# Sr2PdO3 (Immm): finding the biaxial strain in the (100) plane that gives the wanted band gap

At what biaxial strain in the (100) plane does Sr2PdO3 (Immm) get a band gap of 1.975 eV, within 0.009 eV? Calculations with HSE06@PBE in GPAW answer that. Before these runs, all structures were relaxed with PBE. Settings other than -1.5, -0.75, 0, +0.75 and +1.5 % could not be run, so only those values are covered.

At -1.5 %, the first calculation comes out at 1.996 eV. With the first run at the end of the range already too high, the search could only move one way. Running 0 % gave 1.907 eV.

With the target bracketed by -1.5 % and 0 %, a run at -0.75 % follows, giving 1.951 eV. In the end no available setting works. The target, 1.975 eV, lies between the results of the neighbouring settings -1.5 % and -0.75 %, and both fall outside the tolerance. -1.5 % is closest, at 1.996 eV, and a straight-line estimate between the two puts the target near -1.15 %.

Below is each run mentioned above, listed in the order it was made.

```
strain (%)  band gap (eV)
-1.5                1.996
0                   1.907
-0.75               1.951
```